Matching a target volume per atom in ZrSe2 (CdI2 type) through the biaxial strain in the plane normal to [001]

Here the goal is a volume per atom of 24.31 Å³ for ZrSe2 (CdI2 type), within 0.08 Å³, and the setting to vary is biaxial strain in the plane normal to [001]. All runs use PBE+D3(BJ) in the unnamed plane-wave code. Settings other than -3, -2.5, -2, -1.5, -1, -0.5, 0, +0.5, +1, +2 and +2.5 % could not be run, so only those values are covered.

Starting at +1 %, the result is 24.69 Å³.

Here the physics helps: stretching a crystal usually gives it more volume. With the current value too high, the search moves to 0 %, giving 24.29 Å³.

Close enough: the result is within tolerance, and two runs were needed in total.

Between the runs, an interpolation puts exactly 24.31 Å³ at roughly +0.050 %.